Goal: a minimum direct gap of 3.153 eV ± 0.100 eV among 14 crystals of three elements. Candidates are calculated one by one (SCAN, VASP 6.6.1). All structures had been relaxed with PBEsol first.

Each candidate's mean atomic mass is known beforehand and given below.

| candidate | mean atomic mass (u) |
|---|---|
| Ge2SiN4 (Cc) | 33 |
| RbCaAs (P4/nmm) | 67 |
| BaAgAs (P6_3/mmc) | 107 |
| ZrGeO4 (I4_1/a) | 38 |
| Si5GeC6 (P3m1) | 24 |
| TaVO5 (Pm) | 45 |
| GePb2Se3 (P-3m1) | 121 |
| TaVO5 (I4mm) | 45 |
| Al3InN4 (P4/mmm) | 31 |
| AlGa5Sb6 (P31m) | 92 |
| HfGeO4 (P-4m2) | 53 |
| BiSbO4 (C2/c) | 66 |
| Sc4AlN5 (C2/m) | 28 |
| HfSi2N4 (Cc) | 42 |

Among crystals of three elements, a higher mean atomic mass has mostly gone with a smaller minimum direct gap in earlier results, and the choice follows this.

1. GePb2Se3 comes first and yields 0.232 eV.
2. Too low, hence BiSbO4, with mean atomic mass 66 u, which is lower. It gives 3.225 eV.

So this crystal is the one sought.